## Matching a wanted mean nearest-neighbour distance within crystals of space group Cm

Among 12 crystals of space group Cm, the workflow searches for one with a mean nearest-neighbour distance of 1.929 Å within 0.030 Å. The mean nearest-neighbour distance is obtained from PBE calculations in Quantum ESPRESSO, one candidate at a time. The candidates are listed below together with their mean atomic mass, which does not need to be calculated.

```
candidate,mean atomic mass (u)
MgZn3CdO5,41.3
Ni7PtSi8,51.9
AlIn5P6,65.6
Mg2Cd2TeSe3,79.7
Al2Ga2InAs4P,63.9
InGe2SbTe5,113.3
HfW2SnO10,58.9
Nb2VN3,46.5
Al5GaInAs6P,57.1
Al2GaInN4,36.8
Al4Sb3P,63.0
Mg3BeO4,18.2
```

Earlier results for crystals of space group Cm show that those with a higher mean atomic mass mostly have a larger mean nearest-neighbour distance. The next candidate is chosen with this in mind.

The first crystal to be calculated is AlIn5P6, and the result is 2.492 Å.

Because the value is too high, the search turns to Al2GaInN4, which has a lower mean atomic mass (36.8 u). The calculation gives 1.944 Å.

This crystal is the one that was looked for, so the search ends here.